I want to find which of the 16 crystals that contain gallium reaches a Debye temperature of 394.4 K, within 10.0 K. To answer this I calculate one candidate at a time with PET-OMat-S in UPET. The table below lists the volume per atom of each candidate from earlier calculations.

\begin{tabular}{lrr}
\hline
candidate & structure & volume per atom (Å³) \\
\hline
Ga3In2As3P2 & Cm & 24.74 \\
Ga5In3Sb8 & I-4m2 & 32.44 \\
Ga3In4P7 & R3m & 24.03 \\
Ga4Ag2As2SeS3 & C2 & 23.40 \\
GaMo2C & R3m & 13.37 \\
Ga4BiSbAsP & Cm & 26.93 \\
LaGaAu & P6\_3/mmc & 23.94 \\
LaGa3Rh & I4mm & 20.21 \\
SrGaSi & Pmna & 24.14 \\
Hf3Ga3Mo2 & P6\_3/mcm & 17.66 \\
Al3GaIn2P6 & Cm & 22.61 \\
Ta2GaC & R3m & 14.43 \\
ScAl2Ga3N6 & Cm & 11.83 \\
Ga2In3As2P3 & R3m & 25.40 \\
Ga2In2Te5S & Cm & 34.06 \\
AlGa5Sb6 & P31m & 30.07 \\
\hline
\end{tabular}

Earlier results for crystals that contain gallium show that those with a larger volume per atom mostly have a lower Debye temperature. This relation guides the choice among the candidates.

For ScAl2Ga3N6, the first candidate, I get 641.7 K. Above the target, so next comes Ga3In2As3P2, whose volume per atom is larger at 24.74 Å³. It gives 303.5 K. A straight line through the last two points gives a target volume per atom of roughly 21.27 Å³. Among those left, LaGa3Rh is closest at 20.21 Å³, and its result is 218.2 K. The result for LaGa3Rh moved away from the target, against the rule of thumb, so volume per atom is not the only factor. I continue the search. Since the result is below the target, I picked a crystal with a smaller volume per atom: GaMo2C, at 13.37 Å³. It gives 461.9 K. Linear estimate from the last two results: a volume per atom of about 15.26 Å³. Nearest remaining candidate: Ta2GaC, with 14.43 Å³. Result: 393.4 K. This is the crystal I was looking for, so the search ends here.